# Screening crystals that contain titanium by their band gap

Among 10 crystals that contain titanium, one is sought whose band gap is 2.647 eV within 0.100 eV. Calculations with MS2 in GPAW are run on one candidate after another. Before the calculations, each structure was relaxed with PBE+D3(BJ). The mean atomic mass of every candidate is already known and listed below.

| candidate | structure | mean atomic mass (u) |
|---|---|---|
| ZrTiSe2S2 | P-3m1 | 60 |
| TiSnS4 | P3m1 | 49 |
| TiHgCl2O2 | Pmm2 | 59 |
| TiSnTe4 | P3m1 | 113 |
| TiZnCl2O2 | Pmm2 | 36 |
| TiCdCl2O2 | Pmm2 | 44 |
| TiPbBr6 | R3 | 92 |
| TiSe2 | CdI2 type | 69 |
| TiSeS | P3m1 | 53 |
| TiSnF8 | Cmmm | 32 |

The choice is guided by earlier results for crystals that contain titanium. There, crystals with a higher mean atomic mass mostly had a smaller band gap.

First up is TiSnS4, with a band gap of 0.655 eV. The value falls short, so we pick TiSnF8, with a lower mean atomic mass of 32 u. Its result is 4.150 eV. By a linear estimate, the target needs a mean atomic mass of about 39 u. Among the remaining crystals, TiZnCl2O2 is closest at 36 u. Its result is 2.607 eV. This crystal meets the target, and we stop.